The question is what biaxial strain in the (001) plane brings the density of GeO2 (rutile) to 6.064 g/cm³, give or take 0.008 g/cm³. It is settled by AM05 calculations in SIESTA. Calculations are limited to -1, -0.5, 0, +0.5 and +1 %.

The search begins at 0 %, which gives 5.978 g/cm³.

The value so far is too low. Since stretching a crystal usually lowers its density, the next setting is −1 %, on the side this points to. It gives 6.061 g/cm³. That meets the target: at −1 % the value is 6.061 g/cm³, against 6.064 g/cm³, after two runs.